Li2TaNbO6 (R3): finding the pressure that gives a chosen maximum zone-centre phonon frequency without LO shift

The target is a maximum zone-centre phonon frequency without LO shift of 903.69 cm⁻¹ for Li2TaNbO6 (R3), to within 1.00 cm⁻¹. Runs with PBEsol in VASP at different values of the pressure are used to locate it. The calculations are restricted to the following settings: 0, 2, 4, 6 and 8 GPa.

The first run, at 0 GPa, gives 890.72 cm⁻¹. Since the value from the first run is too low and that run already used the end of the range, every remaining candidate lies on one side. The next candidate, 2 GPa, gives 898.32 cm⁻¹. A straight line through the last two runs reaches the target at about 3.4 GPa. The nearest available setting is 4 GPa, which gives 904.39 cm⁻¹. This is within the tolerance of the target, so the search ends here.